### Finding the pressure that gave GeTe (R3m) a set change in volume per atom

Aim of this series: the pressure giving GeTe (R3m) a change in volume per atom of −3.189 % within 0.300 %, found from runs with SCAN in VASP 6.6.1. We could run the calculations at 1.5, 3, 4.5 and 6 GPa, and at no other settings.

A first calculation at 3 GPa gave −5.935 %. Too low. With only one point the direction was not known, so a second run followed at 1.5 GPa, giving −3.304 %. The search ended here, since the result was inside the tolerance. Total: two runs.